The task is to find, among 9 crystals of space group Pm-3m, a crystal with a shear modulus of 42.0 GPa give or take 3.0 GPa. We work through the candidates one by one, using PBE in SIESTA 5.4.2. Earlier calculations provide the mean nearest-neighbour distance of every candidate, as listed here.

```
candidate  mean nearest-neighbour distance (Å)
K4H3Br                                    3.09
Sc3InC                                    2.47
Na3LiH4                                   2.34
Li4I3Br                                   2.95
Sc3TlC                                    2.47
Sc3GaC                                    2.43
Sc3AlC                                    2.44
La3AlN                                    2.77
Cu4Br3Cl                                  2.69
```

For crystals of space group Pm-3m, earlier results point to an opposite trend: a larger mean nearest-neighbour distance mostly means a lower shear modulus. That trend guides our choice.

First up is Sc3GaC. Its shear modulus is 86.9 GPa. That is too high, so next we take a crystal with a larger mean nearest-neighbour distance: La3AlN, whose mean nearest-neighbour distance is 2.77 Å. It gives 43.8 GPa. So this crystal is the one we were searching for, and we can stop here.